Target: a shear modulus of 95.1 GPa ± 4.0 GPa, sought among 10 crystals of space group C2/c. Each candidate is a separate SevenNet-0 calculation in SevenNet 0.13.0. Earlier calculations give the following values of volume per atom for the candidates:

| candidate | volume per atom (Å³) |
|---|---|
| Fe4B3 | 8.6 |
| ZnCdSi2O6 | 11.8 |
| ZrTaAlC3 | 11.5 |
| Na3ICl2 | 27.0 |
| CsLuC2O6 | 16.0 |
| LaScHf2O7 | 16.6 |
| YNbO4 | 12.8 |
| KMnS2 | 25.0 |
| TiVO4 | 10.6 |
| Co4B3 | 8.3 |

The choice was guided by earlier results for crystals of space group C2/c: where the volume per atom is larger, the shear modulus is mostly lower.

The search begins with YNbO4, whose shear modulus comes out at 50.8 GPa.

With the result too low, the next choice is Fe4B3, which has a smaller volume per atom (8.6 Å³). The calculation gives 93.3 GPa.

The search ends with this crystal, whose result is within the tolerance.